### Crystals of space group P-3m1 screened for a target density

The aim is to identify, among 13 crystals of space group P-3m1, one whose density equals 4.550 g/cm³ within 0.300 g/cm³. Each candidate is calculated separately in MACE 0.3.16 using MACE-MPA-0.

For all candidates, the mean atomic mass is available in advance, as shown below.

```
candidate    mean atomic mass (u)
Na2PdC2                     35.28
SrCd2As2                    92.46
MgCdSe2                     73.66
Sr3Hf2SnO9                  58.84
Ba2Li2Mg2O5                 37.92
Sr3Ti2RuO9                  40.24
BaMg2Sb2                    85.89
MnCrSe2                     66.22
Ta2W                       181.91
CuPtSn2                    124.01
Ba3CaRu2O9                  53.21
ScTlCu2O4                   55.05
NiAuBi2                    168.41
```

Earlier results for crystals of space group P-3m1 show that those with a higher mean atomic mass mostly have a higher density. This trend guides the choice of the next candidate.

1. For the first candidate, Na2PdC2, the calculation yields 3.143 g/cm³.
2. With the value too low, Ba3CaRu2O9 is chosen next for its higher mean atomic mass of 53.21 u. The calculation returns 6.075 g/cm³.
3. From the last two results, a linear estimate suggests a mean atomic mass of about 43.88 u. The nearest candidate still available is Sr3Ti2RuO9, with a mean atomic mass of 40.24 u. It returns 5.390 g/cm³.
4. Too high, so Ba2Li2Mg2O5 is tried next, with a lower mean atomic mass of 37.92 u. Its result is 4.715 g/cm³.

The deviation from the target is within the tolerance, which identifies this crystal as the one sought.